**Ta4VN5 (P-6m2): the biaxial strain in the (0001) plane required for a specified volume per atom**

Calculations with PBEsol in VASP were used to establish the biaxial strain in the (0001) plane at which Ta4VN5 (P-6m2) attained a volume per atom of 10.300 Å³, with a tolerance of 0.030 Å³. The grid of settings comprised -1.6, -0.8, 0, +0.8 and +1.6 % only.

The first run, at 0 %, gave 10.251 Å³. Because stretching a crystal usually gives it more volume, and the result up to that point was too low, +0.8 % was chosen next. It gave 10.386 Å³. No setting met the tolerance. The target of 10.300 Å³ lay between the results for 0 % and +0.8 %, which are neighbouring settings, but neither result was close enough. The closer one was 0 %, with 10.251 Å³. Linear interpolation between the two results placed the target at about +0.29 %.